At what biaxial strain in the (001) plane does the density of NiSi (P2_13) reach 6.22 g/cm³, to within 0.01 g/cm³? In this example we answer that question with PBE calculations in GPAW. Runs are possible at -1, 0, +1 and +2 %, and at no other settings in between or beyond these.

The first run, at -1 %, gives 6.26 g/cm³. With the value currently too high, we can use the fact that stretching a crystal usually lowers its density. This points us to 0 %, which gives 6.23 g/cm³. This is near enough to 6.22 g/cm³, so we stop after two runs.